## Identifying, among crystals that contain magnesium, a crystal of given transverse speed of sound

The task is to find which of 11 crystals that contain magnesium has a transverse speed of sound of 4.00 km/s, within 0.10 km/s. The transverse speed of sound is calculated for one candidate at a time with PET-OMat-S in UPET.

The following table lists the mean atomic mass, already known, for each candidate.

| candidate | structure | mean atomic mass (u) |
|---|---|---|
| Mg6SiGeSn | Imm2 | 40.58 |
| MgHgSe2 | P3m1 | 95.71 |
| MgHg4Te2Se3 | R3m | 131.88 |
| MgCd2HgS4 | I-42m | 72.24 |
| Mg7Te5Se2 | R3m | 69.01 |
| MgZnTe2 | P-4m2 | 86.22 |
| Mg2Zn2Te3S | Pmm2 | 74.28 |
| CaMg2N2 | P-3m1 | 23.34 |
| Mg3Te2Se | C222 | 67.85 |
| MgTe | zinc blende | 75.95 |
| CaMg2Sb2 | P-3m1 | 66.44 |

Among crystals that contain magnesium, a higher mean atomic mass has in earlier results mostly gone with a lower transverse speed of sound, and the choice is made accordingly.

The first candidate is MgHg4Te2Se3, with a calculated transverse speed of sound of 1.42 km/s. The result is too low. The next candidate therefore has a lower mean atomic mass: CaMg2Sb2, at 66.44 u, which gives 2.54 km/s. With the value too low, the next choice is CaMg2N2, whose mean atomic mass of 23.34 u is lower. The calculation gives 5.01 km/s. From the last two results, a linear estimate locates the target at a mean atomic mass of about 40.96 u. Mg6SiGeSn, at 40.58 u, is the closest candidate left and gives 3.35 km/s. The search ends without a match. Given the results so far and the rule that guided the search, the wanted crystal should have a mean atomic mass between 23.34 u and 40.58 u, yet none of the untried candidates falls in that interval. The closest result was that of Mg6SiGeSn, at 3.35 km/s.